Among crystals that contain ruthenium, a crystal with the wanted maximum atomic spin moment

The question for this entry: which of 15 crystals that contain ruthenium has a maximum atomic spin moment of 2.8 μB, within 0.2 μB? We calculate the maximum atomic spin moment with PBE+U in VASP 6.6.1, one candidate at a time. Earlier calculations give the volume per atom for each candidate, as listed below.

\begin{tabular}{lrr}
\hline
candidate & structure & volume per atom (Å³) \\
\hline
Gd3Ga8IrRu2 & Immm & 18.68 \\
Gd2NiRuO6 & P2\_1/c & 11.88 \\
SrCo3Ru4O12 & Im-3 & 10.73 \\
Li3VRuO5 & P-1 & 9.20 \\
Gd2Rh2Ru3B4 & Pbam & 12.96 \\
Eu10AlGa3Ru6 & R3 & 25.40 \\
MnRu2O6 & R-3m & 10.73 \\
CoRu2P2O10 & P2\_1/c & 11.77 \\
LiNiRuO4 & P2\_1 & 10.85 \\
Gd3IrRu & P6\_3/m & 24.55 \\
Gd2Ni2RuB6 & Cmmm & 11.13 \\
Ca3NiRu2O9 & Cmcm & 12.03 \\
Ba3CrRuO7 & I4mm & 14.54 \\
La2NiRuO6 & P2\_1/c & 12.57 \\
Eu2Ru5Ge9 & I4/mmm & 17.08 \\
\hline
\end{tabular}

A useful guide for crystals that contain ruthenium: in earlier results, a larger volume per atom mostly came with a larger maximum atomic spin moment. We choose candidates with this in mind.

Our first calculation is for Gd3IrRu: 7.0 μB.

Too high. The next candidate is Ba3CrRuO7, with a smaller volume per atom of 14.54 Å³, and it gives 2.8 μB.

That is close enough to 2.8 μB, and this crystal is the one we were after.